Among 14 crystals of two elements, a crystal with a density of 8.887 g/cm³, within 0.500 g/cm³, was sought. The density was calculated for one candidate at a time with MACE-MPA-0 in MACE 0.3.16. The mean atomic mass of each candidate, known beforehand, is listed below.

| candidate | structure | mean atomic mass (u) |
|---|---|---|
| MnF2 | rutile | 31.0 |
| CoSb | P6/mmm | 90.3 |
| GePb | zinc blende | 139.9 |
| Ir2B | antifluorite | 131.8 |
| SrO | rock salt | 51.8 |
| Pd2Si | antifluorite | 80.3 |
| AlCu3 | Cu3Au type | 54.4 |
| AlSb | NiAs type | 74.4 |
| V2O5 | Cmmm | 26.0 |
| TiAu | Pmma | 122.4 |
| NbW3 | P4/mmm | 161.1 |
| Fe3Ge | Cu3Au type | 60.0 |
| PtRu9 | P-6m2 | 110.5 |
| Re3O4 | R-3m | 88.9 |

Within crystals of two elements, earlier results link a higher mean atomic mass to a higher density in most cases. The candidates were chosen on this basis.

For MnF2, the first candidate, the calculated density is 3.690 g/cm³. This is below the target, so a crystal with a higher mean atomic mass was chosen next: Pd2Si, whose mean atomic mass is 80.3 u. It gives 8.496 g/cm³. The result matches the target of 8.887 g/cm³ within the tolerance, so this is the crystal sought.